For MnNi6Pt (Fm-3m), which biaxial strain in the (111) plane gives a density of 10.456 g/cm³ within 0.020 g/cm³? Calculations with SevenNet-0 in SevenNet answer this. We can run at -1.2, 0, +1.2 and +2.4 % and at no other setting.

First run, at 0 %: 10.734 g/cm³.

The value so far is too high. Since stretching a crystal usually lowers its density, the next setting is +2.4 %. It gives 10.470 g/cm³. That meets the target of 10.456 g/cm³ within the tolerance. No further runs are needed.